The aim is to find the share of Cd replaced by Zn at which the band gap of CdCN2 (R-3m) reaches 3.457 eV, within 0.010 eV. This is determined by a series of HSE06 calculations in VASP 6.6.1. The calculations were performed on structures that had been relaxed with r2SCAN beforehand. Within this study, a crystal can be evaluated at 0, 33.3, 66.7 and 100 % only.

Starting at 33.3 %, one obtains 3.539 eV. The value is too high. Since one run alone does not indicate the direction, a further calculation is performed at 0 %. It yields 3.647 eV. A straight line through the last two results reaches the target at about 59 %. The nearest available setting, 66.7 %, gives 3.492 eV. The direction of the last step was correct, but its size was insufficient. At 100 %, further along, the result is 3.425 eV. Although 3.457 eV lies between the results for 66.7 % and 100 %, which are adjacent among the available settings, neither result falls within the tolerance. Of the two, 100 % comes closest, with 3.425 eV. Interpolating linearly gives an estimate of about 84 %.